Which of 11 crystals that contain zirconium has an electronic permittivity of 7.41, within 0.10? We calculate the electronic permittivity for one candidate at a time, using PBE in VASP 6.6.1. Earlier calculations give the minimum direct gap for each candidate. They are listed in the table below.

```
candidate          minimum direct gap (eV)
K2ZrAlBO6 (R3m)                        3.5
ZrHfSiO6 (P3m1)                        2.5
ZrTiO4 (P2_12_12)                      2.7
Mg2ZrO4 (spinel)                       4.7
Ce2ZrO6 (P-3m1)                        1.7
ZrHfO4 (Cmmm)                          3.7
ZrSi3O8 (C2/m)                         3.0
ZrGeO4 (I-4m2)                         3.1
NaZrTiBiO6 (Cm)                        3.2
Ca2ZrHfO6 (R3m)                        3.7
ZrHf3O8 (C222)                         4.3
```

I used a trend from earlier results for crystals that contain zirconium. In these, a larger minimum direct gap mostly comes with a lower electronic permittivity.

We start with ZrHfSiO6. The result is 5.53. The value is too low, so the next crystal needs a smaller minimum direct gap. We try Ce2ZrO6 (1.7 eV) and get 7.37. This is within the tolerance of the target. So this is the crystal we were looking for.